For MnGeO3 (R3c), the volume per atom should reach 10.20 Å³, give or take 0.02 Å³. The setting varied is the biaxial strain in the (0001) plane, and each run uses MACE-MPA-0 in MACE. Runs are available only at the following settings: -3.6, -2.4, -1.2 and 0 %.

At 0 %, the starting point, the result is 10.58 Å³. The value so far is too high. Since stretching a crystal usually gives it more volume, the next setting to try is −1.2 %, and it gives 10.45 Å³. From a straight line through the two latest results, the target should be reached at roughly −3.5 %. At −3.6 %, the nearest setting available, the result is 10.21 Å³. That is within the tolerance of the target, so the search ends after three runs in total.